Using HSE06@PBE in GPAW, we calculate the minimum direct gap of 11 crystals of space group P-43m that contain tellurium one by one until we find a value within 0.06 eV of 1.55 eV. Structural relaxation was done separately, with PBEsol, ahead of the calculations reported here. The candidates and their known mean atomic mass are listed below.

\begin{tabular}{lr}
\hline
candidate & mean atomic mass (u) \\
\hline
Mg4TeSe3 & 57.7 \\
ZnCd3Te4 & 114.1 \\
Be4TeSe3 & 50.1 \\
Zn4Te3S & 84.5 \\
Be3CdTe4 & 81.2 \\
Cd4TeSe3 & 101.8 \\
Cd3HgTe4 & 131.0 \\
Na2Cd3Te4 & 99.3 \\
Zn4TeSe3 & 78.3 \\
Zn3CdTe4 & 102.4 \\
K4SnTe4 & 87.3 \\
\hline
\end{tabular}

We rely on a trend seen earlier for crystals of space group P-43m that contain tellurium: where the mean atomic mass is higher, the minimum direct gap is mostly smaller. This helps decide which candidate comes next. The calculation for Cd3HgTe4, our first candidate, returns 1.06 eV. The result falls short, so we pick ZnCd3Te4, with a lower mean atomic mass of 114.1 u. Its result is 1.58 eV. This is close enough to the target, and the search among the candidates ends here after two runs.